We want to find the strain along [0001] under uniaxial stress at which Mg2ZnO3 (P-3m1) has a maximum zone-centre phonon frequency without LO shift of 593 cm⁻¹, to within 1 cm⁻¹. The calculations use PBE in VASP. Keep in mind that the runs are limited to -1, 0, +1 and +2 %.

Starting at 0 %, we obtain 600 cm⁻¹. Too high so far. A second run at −1 %, to learn the direction, gives 603 cm⁻¹.

A straight line through the last two runs reaches the target at about +2.3 %. The nearest available setting is +2 %, and it gives 593 cm⁻¹. This is within the tolerance, and no further runs are needed.